Searching crystals that contain antimony for a chosen maximum atomic spin moment

This search goes through 12 crystals that contain antimony to find one with a maximum atomic spin moment of 3.25 μB, within 0.10 μB. The maximum atomic spin moment is calculated with PBE in Quantum ESPRESSO 7.5, one candidate at a time.

Before we start, let's look at the density of states near the Fermi level of each candidate, as found in earlier calculations.

```
candidate,DOS within 0.2 eV of the Fermi level (states/eV per atom)
InCo2Sb (P-6m2),0.80
FeSb2 (Pnnm),0.81
CaFeCoSb2 (I-4m2),0.98
Mn2CdSb (P-6m2),0.85
Mn2FeCuSb2 (R3m),0.45
MnNiSb2 (P-3m1),0.72
Sr2MnReSb4 (I-4m2),0.52
MnSb4 (C2/m),0.55
Mn2SbAsO6 (R3m),0.15
MnNiSb (half-Heusler),0.25
FePtSb (P-62m),1.18
MnNi2Sb (Heusler),0.58
```

Among crystals that contain antimony, those with a higher density of states near the Fermi level have mostly shown a smaller maximum atomic spin moment in earlier results. That rule guides the choice here. First on the list is FeSb2, which gives a maximum atomic spin moment of 1.15 μB. That falls short, so the next candidate is Mn2SbAsO6, with a lower density of states near the Fermi level of 0.15 states/eV per atom. Its result is 3.29 μB. Here we have found the crystal we wanted, after two runs.